The task is to find, among 14 films that contain copper, a crystal whose work function is 4.61 eV within 0.10 eV. Each candidate is calculated in turn with PBEsol, using VASP.

Table: mean nearest-neighbour distance for each candidate, taken from earlier calculations.

| candidate | crystal structure | film | mean nearest-neighbour distance (Å) |
|---|---|---|---|
| Cu5W(10-10) | P6_322 | 3.9 Å | 2.4337 |
| CuAuSb2(10-10) | P-3m1 | 7.4 Å | 2.6229 |
| CuF2(010) | P2_1/c | 9.3 Å | 1.9126 |
| BaCu2BiAs(101) | – | 8 Å, Bi at the surface | 2.6171 |
| Cu2AuO6(001) | – | 7 Å, Cu at the surface | 1.9672 |
| Al2Cu(001) | Immm | 8.3 Å | 2.6556 |
| AlCu2Sn(10-10) | – | 7 Å, Al at the surface | 2.4748 |
| CoNi2Cu2(110) | I4/mmm | 5.3 Å | 2.4239 |
| AlGaCuIr(110) | – | 8 Å, Ga at the surface | 2.5362 |
| CuPd(0001) | – | 8 Å, Pd at the surface | 2.5192 |
| MgAl2Cu(001) | Cmcm | 3.6 Å | 2.5249 |
| InCu6Sn(0001) | – | 8 Å, In at the surface | 2.5924 |
| CoCu(100) | C2/m | 12.1 Å | 2.3967 |
| NiCu6(001) | C2/m | 22.5 Å | 2.4791 |

Guide for the search: in earlier results for films that contain copper, a larger mean nearest-neighbour distance mostly came with a smaller work function.

Starting with CuPd(0001), the work function comes out as 5.37 eV.

Too high, so we move to a larger mean nearest-neighbour distance. For Al2Cu(001), with 2.6556 Å, the result is 4.17 eV.

The linear estimate from the last two results places the target near a mean nearest-neighbour distance of 2.6056 Å. The closest candidate left is BaCu2BiAs(101) (2.6171 Å), which yields 4.49 eV.

The value falls short of the target. A crystal with a smaller mean nearest-neighbour distance is next, InCu6Sn(0001) with 2.5924 Å, and it gives 4.63 eV.

The match is within the tolerance, so the search over crystals is complete.